Which of the crystals of space group Fmm2 has the wanted mean nearest-neighbour distance

Task: pick out, from 12 crystals of space group Fmm2, one with a mean nearest-neighbour distance of 2.38 Å (within 0.05 Å). The mean nearest-neighbour distance comes from SevenNet-l3i5 runs in SevenNet, one crystal per run. The table below gives the known mean atomic mass of each candidate.

```json
[
  {"candidate": "Al2Ga2AsP3", "mean atomic mass (u)": 45.2},
  {"candidate": "Fe2Sn3Pb", "mean atomic mass (u)": 112.5},
  {"candidate": "ZrSi3O8", "mean atomic mass (u)": 25.3},
  {"candidate": "Al2GaInSb2As2", "mean atomic mass (u)": 79.0},
  {"candidate": "Si3CO8", "mean atomic mass (u)": 18.7},
  {"candidate": "Li2ZnGeSe2S2", "mean atomic mass (u)": 46.7},
  {"candidate": "Cs2Au2I5Br", "mean atomic mass (u)": 137.4},
  {"candidate": "Au12Pb3Sb", "mean atomic mass (u)": 194.2},
  {"candidate": "Al4P2TeSe", "mean atomic mass (u)": 47.1},
  {"candidate": "FePd3B2", "mean atomic mass (u)": 66.1},
  {"candidate": "TaMo3As4", "mean atomic mass (u)": 96.1},
  {"candidate": "Mg6BiSbAs2", "mean atomic mass (u)": 62.6}
]
```

Among crystals of space group Fmm2, a higher mean atomic mass mostly goes with a larger mean nearest-neighbour distance. We use this to choose the next candidate.

1. Our first choice is Mg6BiSbAs2. The calculation gives 2.75 Å.
2. A lower mean atomic mass should bring the value down. So we try Si3CO8, at 18.7 u. The result is 1.51 Å.
3. The last two results, joined by a straight line, point to a mean atomic mass of roughly 49.5 u. Next: Al4P2TeSe (47.1 u), result 2.45 Å.
4. Drawing a straight line through the last two results suggests a mean atomic mass of about 45.0 u. Next is Al2Ga2AsP3, which comes nearest with 45.2 u. It returns 2.39 Å.

The search ends here. This crystal is the one.